The question is at which strain along [0001] under uniaxial stress the volume per atom of HfN (NiAs type) reaches 11.261 Å³, within 0.010 Å³. Calculations with PET-OMAD-S in UPET 0.3.1 answer it. Calculations are available only at -1.2, 0, +1.2 and +2.4 %, so the answer must be chosen from these settings.

The search begins at 0 % with a value of 11.344 Å³. Because stretching a crystal usually gives it more volume, a value that is too high calls for a move to −1.2 %. That setting gives 11.258 Å³. This meets the target: at −1.2 %, the value is 11.258 Å³, found after two runs.